For SiS2 (CdI2 type), the question is at which strain along [11-20] under uniaxial stress the maximum zone-centre phonon frequency without LO shift reaches 536.96 cm⁻¹, within 0.40 cm⁻¹. Calculations with rVV10 in VASP answer it one run at a time. The calculations can only be carried out at a fixed set of settings, namely -1, -0.5, 0, +0.5 and +1 %.

A first calculation at 0 % yields 540.10 cm⁻¹. That is too high, and a single run does not show which way to move, so a second run is made at +0.5 %. It gives 538.03 cm⁻¹. That was a move in the right direction, though it fell short. Going further, to +1 %, gives 536.10 cm⁻¹. The target of 536.96 cm⁻¹ falls in the gap between two neighbouring settings, +0.5 % and +1 %. Both results stay outside the tolerance, so no setting qualifies. The best available is +1 %, giving 536.10 cm⁻¹, while a straight-line estimate between the two points to about +0.78 %.